Which of 13 crystals of four elements has an effective electron mass of 0.447 mₑ, within 0.020 mₑ? We calculate the effective electron mass for one candidate at a time, with PBE in the unnamed code. We start from the band gap values of the candidates, which come from earlier calculations:

```
candidate   structure  band gap (eV)
SrCaSn2O6        Pmm2           1.08
SiSn3Se7S          P1           1.53
MgZnSn2O6          R3           1.86
KLuTi2O6         Amm2           2.47
NaLaSeO           R3m           2.08
NaInSnO4       Pmc2_1           1.52
ZnCd2Se2S       I-4m2           0.77
MgSi2SnO7          C2           3.35
ScAlIn4N6          Cm           0.72
LaSc2BiO6       P-3m1           1.53
GaInAg2O4       P-6m2           0.31
MgZn2PbTe4      P-4m2           0.82
Cd3TeSeS           Cm           0.46
```

Earlier results for crystals of four elements show that those with a larger band gap mostly have a larger effective electron mass. We use this to guide the choice. The first candidate is SiSn3Se7S, with an effective electron mass of 0.329 mₑ. Since the value is too low, the next candidate has a larger band gap: MgZnSn2O6 with 1.86 eV, giving 0.230 mₑ. Against the rule of thumb, MgZnSn2O6 took us away from the target. The band gap alone does not decide the result, so the search goes on. Since the value is too low, the next candidate has a larger band gap: KLuTi2O6 with 2.47 eV, giving 1.809 mₑ. Draw a straight line through the last two results: it reaches the target at a band gap of about 1.94 eV. Among those left, NaLaSeO with 2.08 eV is nearest. Its result is 0.435 mₑ. That matches 0.447 mₑ closely enough, and we have found our crystal.